Calculations with MACE-MPA-0 in MACE search 13 films with (11-20) faces for a surface energy of 0.444 J/m², within 0.080 J/m². One candidate is calculated at a time. The following table shows the mean nearest-neighbour distance for each candidate, taken from earlier calculations.

```
candidate	crystal structure	film	mean nearest-neighbour distance (Å)
SnPbTeSe(11-20)	R3m	8.9 Å	2.877
Al2GaIn2As5(11-20)	R3m	4.1 Å	2.489
GaInSbN(11-20)	P3m1	7.8 Å	2.160
LaLuO3(11-20)	P3m1	3.8 Å	2.154
Na2TaNbO6(11-20)	R-3	11.0 Å	1.984
TaNbC2(11-20)	P-6m2	11.0 Å	2.065
NaInSe2(11-20)	R-3m	4.0 Å	2.703
AlCuTe2(11-20)	P3m1	6.4 Å	2.594
In2BAs3(11-20)	P3m1	8.0 Å	2.350
AlBN2(11-20)	P3m1	7.1 Å	1.628
CrAgTe2(11-20)	R3m	4.1 Å	2.679
KBiS2(11-20)	R-3m	4.2 Å	2.697
TiNbCN(11-20)	R3m	7.7 Å	2.082
```

Earlier results for films with (11-20) faces show that those with a larger mean nearest-neighbour distance mostly have a lower surface energy. This trend guided the choice of candidates.

The first calculation, for NaInSe2(11-20), gives 0.201 J/m². The result is too low. The next crystal, AlCuTe2(11-20), has a smaller mean nearest-neighbour distance of 2.594 Å. It yields 0.175 J/m². The result for AlCuTe2(11-20) moved away from the target. This goes against the rule of thumb. The mean nearest-neighbour distance is not all that counts. The search continues. To raise the result, the next candidate has a smaller mean nearest-neighbour distance: Al2GaIn2As5(11-20) at 2.489 Å, yielding 0.472 J/m². This crystal is the one sought. The search needed three runs in total.